The biaxial strain in the (001) plane at which GaInCu2Se4 (I-4) reaches a chosen density

Using PBE as run in GPAW, calculations are performed for GaInCu2Se4 (I-4) at several values of the biaxial strain in the (001) plane until its density lies within 0.010 g/cm³ of 5.308 g/cm³. Runs can be carried out only at -3, -1.5, 0, +1.5 and +3 %, so the answer has to be found among these settings.

Starting at 0 %, the calculation returns 5.403 g/cm³. So far the value is too high. Since stretching a crystal usually lowers its density, the next setting should lie on the side that corrects this, and +3 % was chosen. It gave 5.288 g/cm³. With the target somewhere between the values at 0 % and +3 %, the search continues at +1.5 %, where the result is 5.343 g/cm³. Since the target of 5.308 g/cm³ falls between the results for +1.5 % and +3 %, and these are neighbouring settings, no setting in between is available to try. Neither result is within the tolerance, so the search stops here. The better of the two is +3 %, with 5.288 g/cm³, and interpolating linearly gives about +2.5 % as the point where the target would be met.